An elastic constant C11 to order: choosing from crystals that contain aluminium

Using PBEsol in VASP, I searched 9 crystals that contain aluminium for an elastic constant C11 of 125 GPa, within 10 GPa, one calculation at a time. Earlier calculations already give the formation energy of each candidate, and I have collected them in the table below.

```
candidate,structure,formation energy (eV/atom)
TiAlCoAg,P4mm,-0.3123
YAlO3,cubic perovskite,-3.3433
LuAl2BiO6,Fm-3m,-2.7014
AlGa2InSb4,P3m1,-0.0759
TiAlAu,P6_3/mmc,-0.5462
Al2O3,R-3,-3.0754
Al3InP4,I-42m,-0.4798
Y3Al2InN6,P31m,-1.1880
Al3Rh2Ru,P4/mmm,-0.9715
```

To pick the next candidate, I leaned on a pattern seen in earlier results for crystals that contain aluminium: where the formation energy is higher, the elastic constant C11 is mostly lower. First up is AlGa2InSb4, with an elastic constant C11 of 83 GPa. Since the value is too low, I chose Al3InP4, with a formation energy of -0.4798 eV/atom, which is lower. The result is 120 GPa. That value is what I was looking for, so the search ends with this crystal.